How we picked a crystal by its maximum zone-centre phonon frequency without LO shift from crystals that contain platinum

Among 12 crystals that contain platinum, we looked for a crystal whose maximum zone-centre phonon frequency without LO shift came to 433.0 cm⁻¹, to within 7.0 cm⁻¹, running PET-OMat-S in UPET 0.3.1 for one candidate at a time. Here is the mean nearest-neighbour distance for each candidate, as known from earlier calculations.

```
candidate    structure  mean nearest-neighbour distance (Å)
NiPt2Ge         Pmn2_1                               2.5083
CoNi3Pt4Si8         Pm                               2.3415
Li2NiAg4Pt        R-3m                               2.6564
Al4Ni3Pt            Pm                               2.4490
CoNiPdPt            Pm                               2.6147
V2Co3PtSi2          Pm                               2.3567
MnFe2Pd5Pt2       P4mm                               2.6725
CoPd3Pt4Si8         Pm                               2.3984
Fe3CoPt3            Cm                               2.5994
Fe6PdPt         P4/mmm                               2.6354
Fe5Ni3Pt2         P2/m                               2.5201
CoNiPt2           Cmmm                               2.6462
```

Earlier results for crystals that contain platinum showed that those with a larger mean nearest-neighbour distance mostly had a lower maximum zone-centre phonon frequency without LO shift. We used that to guide the choice. We started with NiPt2Ge, which gave 222.7 cm⁻¹. It was too low, so we went for a crystal with a smaller mean nearest-neighbour distance. That was V2Co3PtSi2, at 2.3567 Å, and it came out at 360.9 cm⁻¹. The value was too low. Next came CoNi3Pt4Si8, a crystal with a smaller mean nearest-neighbour distance (2.3415 Å), and it gave 433.4 cm⁻¹. So this was the crystal we had been looking for.